The task is to find the share of Ga replaced by Al at which GaSb (zinc blende) has a Debye temperature of 275.19 K, within 1.00 K. I use PBE+D3(BJ) in VASP for the calculations. Runs are available at 25, 50, 75 and 100 % and at no other setting.

I begin with 100 %, which yields 283.05 K. Too high on the first run, at a setting that cannot be pushed further: so the remaining candidates all lie on one side. The next run uses 75 % and gives 274.59 K.

The result lies within the tolerance, so I am done after two runs. If I interpolate between the runs, I expect exactly 275.19 K at about 76.8 %.